Search among crystals that contain germanium for a set density

Question: which of 10 crystals that contain germanium has a density of 5.91 g/cm³, within 0.05 g/cm³? The density is calculated for one candidate at a time, with rVV10 in the unnamed plane-wave code. The mean atomic mass, already known, is listed for each candidate:

```
candidate           mean atomic mass (u)
Ge2Pb2TeSe2S (Pm)                    110
Ge4Te3S (Pm)                          88
Si5GeC4 (P3m1)                        26
Ge2Sb4Te7Se (Cm)                     115
GeSnO2 (Cm)                           56
Ge3PbSe4 (Pm)                         93
Zr3Si4Ge4C3 (R3m)                     51
GeSnSb4Te4Se4 (Cm)                   107
GeTe (rock salt)                     100
GeSn3C2 (P3m1)                        75
```

Choice of candidate uses a trend from earlier results: among crystals that contain germanium, those with a higher mean atomic mass mostly have a higher density.

1. Starting with Ge2Pb2TeSe2S, the density comes out at 6.36 g/cm³.
2. Since the value is too high, a crystal with a lower mean atomic mass is chosen next. This is Ge3PbSe4, with 93 u, and it gives 5.62 g/cm³.
3. On a linear estimate, the required mean atomic mass is about 100 u. The nearest remaining crystal, GeTe with 100 u, gives 5.88 g/cm³.

This crystal fits the target, and the search ends after three runs.